To identify the biaxial strain in the (0001) plane giving a mean nearest-neighbour distance of 2.5637 Å (tolerance 0.0020 Å) for Ga7InTe3Se5 (P3m1), we performed rev-vdW-DF2 calculations in VASP at several settings. Runs are available at -3, -1.5, 0, +1.5 and +3 % and at no other settings.

A calculation at 0 % gives a value of 2.5398 Å. The value obtained so far is too low. Since stretching a crystal usually moves its atoms apart, the next run was made at +3 %, which gives 2.5632 Å. This lies within the tolerance, and the search ends here.